The question is which strain along [100] under uniaxial stress gives SiGe3 (P-4m2) a volume per atom of 21.74 Å³, within 0.02 Å³. Runs at several settings with Tersoff in LAMMPS answer it. For reference, the available settings are -1.5, -0.75, 0, +0.75 and +1.5 %, and no others.

A first run is made at 0 %. The result is 21.93 Å³. So far the result is too high, and stretching a crystal usually gives it more volume. The search therefore continues with -0.75 %, and the value becomes 21.84 Å³. A linear estimate based on the two most recent runs points to about -1.58 %. Running at the nearest setting, -1.5 %, gives 21.74 Å³. This lies within the tolerance, so the search ends after three runs.